Which of 10 crystals of space group R3m has a band gap of 0.70 eV, within 0.03 eV? The band gap is calculated with HSE06 in VASP, one candidate at a time. The crystal structures had been relaxed with r2SCAN before these calculations. The mean atomic mass of each candidate is already known and is listed below.

```
candidate   mean atomic mass (u)
SiGe3                         61
SrPH                          40
Al2In3AsP4                    60
AlGa4As5                      68
AlInSbAs                      85
CdPb4Te4S                    148
Al5SbAs3P                     51
CdHg3S4                      105
ZnCdO2                        52
Hg5Te4S                      155
```

Since earlier results for crystals of space group R3m show that those with a higher mean atomic mass mostly have a smaller band gap, the mean atomic mass of each candidate offered a guide to where its band gap would lie.

1. The first result is that of Hg5Te4S: 0.00 eV.
2. This is below the target, and CdHg3S4 is chosen next for its lower mean atomic mass of 105 u. It yields 0.71 eV.

The crystal therefore meets the condition, and no further candidates need to be checked.